The aim is to find, among 14 crystals of space group I-4m2, one with a mean nearest-neighbour distance of 2.6044 Å (tolerance 0.0400 Å). Candidates are calculated one by one using vdW-DF-cx in SIESTA.

The candidates and their previously known mean atomic mass are listed here.

\begin{tabular}{lr}
\hline
candidate & mean atomic mass (u) \\
\hline
Sc2SnTe4 & 102.72 \\
Y2AsPSe8 & 76.29 \\
GeBiSbSe4 & 102.75 \\
La2H2C & 58.37 \\
MgCd4Se5 & 86.88 \\
Ge2Sn & 87.99 \\
Ge2C & 52.42 \\
HfBN2Cl & 50.55 \\
AlGa2As3 & 65.20 \\
Cd2HgSe3 & 110.39 \\
Y2AsPO8 & 34.31 \\
SiGe2 & 57.78 \\
Y2H2C & 38.37 \\
AlIn2N3 & 49.77 \\
\hline
\end{tabular}

For crystals of space group I-4m2, earlier results link a higher mean atomic mass to a larger mean nearest-neighbour distance in most cases, so candidates were chosen with this in mind.

Y2AsPSe8 is calculated first and gives 2.4584 Å. To bring the value up, a candidate with a higher mean atomic mass is needed. MgCd4Se5, whose mean atomic mass is 86.88 u, gives 2.6360 Å. That matches 2.6044 Å closely enough, so the search stops after two runs.